Problem: for BAs (zinc blende), which pressure brings the minimum direct gap to 3.342 eV within 0.005 eV? Each trial is a PBE+D3(BJ) calculation in GPAW. The search is restricted to 0, 3, 6 and 12 GPa, since no other settings can be run.

We begin at 0 GPa and obtain 3.300 eV. Since the first run sat at the end of the range and came out too low, the search can move in one direction only. Step: 3 GPa, giving 3.326 eV.

A linear estimate gives about 4.8 GPa. The nearest setting that can be run is 6 GPa. It gives 3.352 eV. The search ends without a match: 3 GPa and 6 GPa are neighbouring settings whose results bracket 3.342 eV, yet both miss the tolerance. Closest is 6 GPa (3.352 eV). Linear interpolation places 3.342 eV at about 4.8 GPa.